Task: find which of 12 crystals that contain selenium has an electronic permittivity of 3.1, within 0.1. Electronic permittivity calculated one candidate at a time with r2SCAN in the unnamed code.

From earlier calculations, band gap is already available for each candidate:

\begin{tabular}{lr}
\hline
candidate & band gap (eV) \\
\hline
Li2Se (antifluorite) & 3.48 \\
ZnBeSe2 (P-4m2) & 3.02 \\
Al2Ag2TeSe3 (C2) & 1.69 \\
K2Au2GeSe4 (Fddd) & 1.70 \\
LiInSe2 (I-42d) & 2.12 \\
NbCu3Se4 (P-43m) & 1.54 \\
Li3TaSe3S (R3m) & 3.05 \\
MgAlGaSe4 (I-4) & 2.93 \\
Mg2Zn2CdSe5 (Imm2) & 2.00 \\
CaCu2SiSeS3 (Cm) & 1.83 \\
MgGa2Te2Se2 (C2) & 1.99 \\
NaYSeS (Cm) & 2.47 \\
\hline
\end{tabular}

For crystals that contain selenium, earlier results give a trend: where the band gap is larger, the electronic permittivity is mostly lower. The choice of candidates follows this.

First candidate: NbCu3Se4. Electronic permittivity: 7.0. Above target, so larger band gap next: Li3TaSe3S, band gap 3.05 eV, gives 3.1. This crystal fits. No further candidates checked.